## Finding the biaxial strain in the (100) plane that gives GaIn3P4 (Cm) a chosen strain normal to the plane

The task is to find the biaxial strain in the (100) plane at which GaIn3P4 (Cm) has a strain normal to the plane of -0.5 %. A deviation of 0.1 % is allowed. Each run uses PET-MAD-S 1.6 in UPET. The calculations can be done only at -1, -0.5, +0.5 and +1 %.

We start at -0.5 %. The result is 0.2 %. So far the result is too high. Since a crystal that is stretched in a plane usually gets thinner across it, we move to +0.5 %. The result is -0.2 %. Draw a straight line through the last two results. It meets the target near +1.25 %. The closest setting we can use is +1 %, which gives -0.5 %. The value lies within the tolerance. We stop after three runs.